Selecting crystals that contain nickel by mean nearest-neighbour distance

Goal: find, among 12 crystals that contain nickel, a crystal whose mean nearest-neighbour distance is within 0.02 Å of 2.12 Å. The mean nearest-neighbour distance of each candidate is calculated separately with PBEsol in Quantum ESPRESSO 7.5. The following table gives the known mean atomic mass of every candidate.

| candidate | mean atomic mass (u) |
|---|---|
| Zn2NiAu (Heusler) | 96.61 |
| ScZn2Ni (Heusler) | 58.60 |
| MnFe3Ni2Pt2 (Pmmm) | 91.25 |
| Mn2NiPdSb2 (P-62m) | 86.42 |
| CoNi4Si10 (C2/m) | 38.30 |
| ZrNi (CsCl type) | 74.96 |
| FeNi2S4 (spinel) | 43.07 |
| NiCuTeSe (R3m) | 82.20 |
| NiPdSi2 (Pmn2_1) | 55.32 |
| Ni2PCl (P3m1) | 45.95 |
| Na2NiO2 (P-3m1) | 27.33 |
| HfNiGe (half-Heusler) | 103.27 |

For crystals that contain nickel, earlier results indicate that the mean nearest-neighbour distance is mostly larger where the mean atomic mass is higher. The choice of candidates follows this trend.

We start with Mn2NiPdSb2: 2.60 Å. Too high. Next is CoNi4Si10, whose mean atomic mass is lower at 38.30 u. Result: 2.31 Å. The result exceeds the target. Moving to a lower mean atomic mass, we take Na2NiO2 (27.33 u), which gives 2.12 Å. This crystal fits the requirement within the tolerance, which completes the search after three runs.